Task: find the pressure at which CaAg2S2 (P-3m1) has a band gap of 0.87 eV (tolerance 0.01 eV). Calculations are run with PBEsol in VASP 6.6.1. Runs are possible only at the following settings: 0, 5, 10 and 20 GPa.

Run 1, at 0 GPa: 0.77 eV. Since the first run, at the outermost setting, came out too low, the search is confined to the settings on one side of it. The next run, at 10 GPa, gave 0.94 eV.

A straight line through the last two runs reaches the target at about 5.9 GPa. The nearest available setting, 5 GPa, gives 0.87 eV. This is within the tolerance, and the search ends.